Which of the crystals that contain oxygen meets the density requirement

Which of 10 crystals that contain oxygen has a density of 6.76 g/cm³, within 0.10 g/cm³? To answer this, the density is calculated with PBEsol in VASP for one candidate after another.

The following table gives the mean atomic mass of every candidate. These values are known beforehand.

| candidate | structure | mean atomic mass (u) |
|---|---|---|
| AlIn3O6 | R-3 | 46.7 |
| Ba2SrSi6N2O12 | P3 | 32.6 |
| MnNi2O4 | spinel | 33.8 |
| TaNbCoO6 | Cm | 47.6 |
| LaYTa2O8 | C2 | 59.8 |
| ScAl4Ga2InO12 | Pm | 30.0 |
| NbRuO4 | I-4m2 | 43.0 |
| TaFeO4 | I-4m2 | 50.1 |
| Li4Al3GaO8 | P1 | 19.2 |
| HfSnO4 | I4_1/amd | 60.2 |

For crystals that contain oxygen, earlier results indicate that the density is mostly higher where the mean atomic mass is higher. The choice of candidates follows this trend. A first calculation for ScAl4Ga2InO12 gives a density of 4.74 g/cm³. That is too low. A candidate with a higher mean atomic mass is needed, so TaNbCoO6 (47.6 u) comes next and gives 6.61 g/cm³. A straight line through the last two results puts the target at a mean atomic mass of about 49.0 u. Of the candidates left, TaFeO4 comes nearest, at 50.1 u, and it gives 6.82 g/cm³. This is the crystal the search was looking for.